Calculations with HSE06+D3(BJ) in VASP were run for Ca3AsN (Pnma) to find the share of As replaced by P giving a band gap of 1.924 eV, within 0.020 eV. The geometries came from an earlier relaxation with PBEsol. Runs were limited to 0, 25, 50, 75 and 100 %, and the answer was sought among these settings only.

We started at 75 %, which gave 2.013 eV. Because the value was too high and one run could not tell the direction, the next run was placed at 50 %. It gave 1.923 eV. This met the requirement, and no further runs were made.